Question: at which biaxial strain in the (100) plane does the strain normal to the plane of AlAg2Pt2As (P4mm) reach −0.72 %, within 0.20 %? The answer is obtained from PBEsol calculations in SIESTA. Calculations are available only at -1, -0.5, +0.5 and +1 %.

An initial calculation at +1 % gives −1.51 %. The result is too low. The next setting, +0.5 %, was taken on the side indicated by the fact that a crystal that is stretched in a plane usually gets thinner across it. It gave −0.78 %. This meets the target within the tolerance. No further runs were made.